# Locating a wanted Young's modulus among crystals that contain caesium

The task in this entry is to find, among 11 crystals that contain caesium, one whose Young's modulus is 15 GPa within 1 GPa. Each candidate is calculated separately with PBEsol in VASP 6.6.1. For each candidate, the table gives its volume per atom from earlier calculations.

| candidate | structure | volume per atom (Å³) |
|---|---|---|
| CsBiSe2 | R-3m | 33.114 |
| CsAlSe2 | Fd-3m | 38.153 |
| CsKCl2 | P4/mmm | 36.726 |
| CsNaCl2 | P4/mmm | 34.247 |
| CsRbSnCl6 | F-43m | 29.686 |
| Cs2CdSeSO6 | R3m | 17.932 |
| CsKI2 | P4/mmm | 50.531 |
| CsBr | rock salt | 46.658 |
| Cs2Te | P6_3/mmc | 46.195 |
| CsNa3Cl4 | Pm-3m | 29.355 |
| CsKNb2O6 | P4/mmm | 13.220 |

I choose candidates with the help of earlier results for crystals that contain caesium: in these, the volume per atom and the Young's modulus mostly move in opposite directions, so a larger volume per atom points to a lower Young's modulus.

1. For CsKCl2, the first candidate, the result is 20 GPa.
2. That is too high, so I turn to a crystal with a larger volume per atom: CsAlSe2, whose volume per atom is 38.153 Å³. It gives 18 GPa.
3. To bring the value down I take Cs2Te, whose volume per atom of 46.195 Å³ is larger. It yields 17 GPa.
4. The value exceeds the target. Next comes CsBr, with a larger volume per atom of 46.658 Å³, and it gives 15 GPa.

This crystal meets the target of 15 GPa, so the search ends here.